### Pressure needed for a chosen lattice parameter a in MgAl2C2 (P-3m1)

At which pressure does the lattice parameter a of MgAl2C2 (P-3m1) reach 3.3621 Å, within 0.0020 Å? Calculations with PBEsol in VASP are used to find out. Runs can be done only at 0, 2, 4 and 8 GPa, and at no other settings.

The search opens with a run at 0 GPa. The result is 3.3758 Å.

The value so far is too high. Since pressure usually shortens the lattice parameters, the next run uses 2 GPa, which gives 3.3632 Å. This is close enough to 3.3621 Å, and the search ends.